Matching a target density within crystals that contain bromine

Goal: among 10 crystals that contain bromine, find one whose density is 4.679 g/cm³, allowing 0.100 g/cm³ either way. We run PET-OMAD-S in UPET for one candidate at a time.

The mean atomic mass is already known for every candidate, as listed below.

```
candidate            structure  mean atomic mass (u)
Rb3NaBr4                 Pm-3m                 74.88
CsAgPb2Br6              P4/mmm                113.46
Tl2IBr                  P4/mmm                153.89
Cs2SnPbBrCl5            P4/mmm                 84.89
K6BrCl5                   Cmmm                 40.98
SrTaP2Br                  Ima2                 82.08
CsPbBr3                 I4/mcm                115.96
K10BrN3                  P-6m2                 36.64
CsSnBr3       cubic perovskite                 98.27
CsRb3Pb4Br12             Im-3m                108.85
```

The choice is guided by a trend seen in earlier results for crystals that contain bromine: the ones with a higher mean atomic mass mostly have a higher density. First up is CsSnBr3, with a density of 4.278 g/cm³. Too low, so the next candidate should have a higher mean atomic mass. We take CsRb3Pb4Br12 (108.85 u) and get 4.480 g/cm³. A linear estimate based on the last two results lands at a mean atomic mass of about 119.27 u. The nearest remaining candidate, CsPbBr3 (115.96 u), gives 4.927 g/cm³. From the last two results, a straight line suggests a mean atomic mass of about 112.02 u. Among the remaining crystals, CsAgPb2Br6 with 113.46 u is closest. It gives 4.862 g/cm³. We stopped here without a match. Going by the results so far and the rule we searched with, the crystal we want should have a mean atomic mass between 108.85 u and 113.46 u, but none of the untried candidates falls in that range. The closest we got was CsAgPb2Br6, at 4.862 g/cm³.